Screening of crystals that contain oxygen for a set mean nearest-neighbour distance

Among 14 crystals that contain oxygen, a crystal with a mean nearest-neighbour distance of 2.116 Å, within 0.020 Å, is sought. Each mean nearest-neighbour distance comes from a SevenNet-0+D3(BJ) calculation in SevenNet, done one candidate after another.

Each candidate's mean atomic mass is known beforehand and shown in the table below.

```
candidate,mean atomic mass (u)
TiGeO4 (Cmmm),30.75
TiSi2O6 (C222),22.23
Sc4Zr3O12 (R-3),33.97
CaHf2PbO6 (Pmm2),70.03
SrTaSbO6 (F-43m),54.04
ZrTiO4 (Pmma),33.85
Bi2O3 (Pccn),93.19
SrCaZr2O6 (Amm2),40.61
GaAsO4 (P3_121),34.77
BaTi2PbO6 (I4mm),53.63
Li6Hf2O7 (C2/c),34.04
TiPbO4 (Cmmm),53.18
Al3InO6 (Pc),29.18
ZrSiO4 (I4_1/a),30.55
```

Guiding the choice here is a trend from earlier results for crystals that contain oxygen, in which a higher mean atomic mass mostly comes with a larger mean nearest-neighbour distance.

The first candidate is GaAsO4, with a mean nearest-neighbour distance of 1.738 Å. Since the result is too low, CaHf2PbO6 is chosen for its higher mean atomic mass (70.03 u). It gives 2.116 Å. This is within the tolerance of the target, so this crystal is the one sought.